# Finding a chosen heat capacity at 300 K among crystals that contain calcium

Here the question is which of 12 crystals that contain calcium gives a heat capacity at 300 K of 26.21 J/(K·mol of atoms). A deviation of 0.20 J/(K·mol of atoms) is allowed. The heat capacity at 300 K is calculated candidate by candidate, using PBEsol in VASP 6.6.1.

Each candidate comes with a known mean atomic mass. The values are listed here.

| candidate | mean atomic mass (u) |
|---|---|
| CaSi2 (P4_332) | 32 |
| CaIrSi3 (I4mm) | 63 |
| CaPbF4 (P4/mmm) | 54 |
| CaTl3 (Cu3Au type) | 163 |
| CaPb3Te4 (Pm-3m) | 147 |
| CaHg2 (P6/mmm) | 147 |
| Ca3BiN (Pm-3m) | 69 |
| CaCo2Ge2 (I4/mmm) | 61 |
| Ca3CdO4 (Pm-3m) | 37 |
| Ca3Sb2 (P-3m1) | 73 |
| CaNi2As2 (I4/mmm) | 61 |
| CaRh2Ge2 (I4/mmm) | 78 |

Earlier results for crystals that contain calcium show a trend. Those with a higher mean atomic mass mostly have a higher heat capacity at 300 K. This guides the choice. First comes CaPbF4. Its result is 23.76 J/(K·mol of atoms). Too low. The next candidate needs a higher mean atomic mass. That is CaPb3Te4, at 147 u. Its result is 25.35 J/(K·mol of atoms). That is too low. So the next crystal should have a higher mean atomic mass. The choice is CaTl3, with a mean atomic mass of 163 u. It gives 26.30 J/(K·mol of atoms). This is the crystal we were looking for.